### Finding the biaxial strain in the (0001) plane at which Rb4PdPtC4 (P-3m1) reaches a given band gap

The task is to determine at which biaxial strain in the (0001) plane the band gap of Rb4PdPtC4 (P-3m1) comes to 1.383 eV within 0.010 eV. Each run is a PBEsol calculation in VASP 6.6.1. In this exercise the calculations can be carried out only at the settings -3, -1.5, 0, +1.5 and +3 %, so the answer must be chosen from among these values.

A first calculation at 0 % yields 1.283 eV.

The result falls short of the target. To learn which way to go, we add a run at -1.5 %, which yields 1.334 eV.

The straight line through the two latest runs meets the target at about -2.9 %. Taking the nearest available setting, -3 %, we find 1.389 eV.

The result lies within the tolerance, and the search for 1.383 eV is complete after three runs.